Among 9 crystals of space group P-3m1, the aim was to find one with a density of states near the Fermi level of 0.422 states/eV per atom within 0.040 states/eV per atom. The density of states near the Fermi level was calculated for one candidate at a time with PBE in Elk. The search was guided by the known mean atomic mass of each candidate, given in the table below.

```
candidate  mean atomic mass (u)
LiVS2                      30.5
Zr2TiN3                    45.4
CaLa2Hf                   124.1
Ti2CN                      30.4
Ge2Sn                      88.0
CaLa2Zr                   102.3
CaLa2Ti                    91.4
Co2NiSi6                   38.3
Hf2V                      136.0
```

Earlier results for crystals of space group P-3m1 showed that those with a higher mean atomic mass mostly had a higher density of states near the Fermi level. This guided the choice of candidates.

The first candidate was CaLa2Zr, for which the density of states near the Fermi level came out as 1.286 states/eV per atom.

The value was above the target. A crystal with a lower mean atomic mass, LiVS2 at 30.5 u, was calculated next and yielded 0.947 states/eV per atom.

As the last result was too high, the search moved to a lower mean atomic mass and took Ti2CN (30.4 u), giving 0.425 states/eV per atom.

This crystal was therefore the one sought, and the search ended.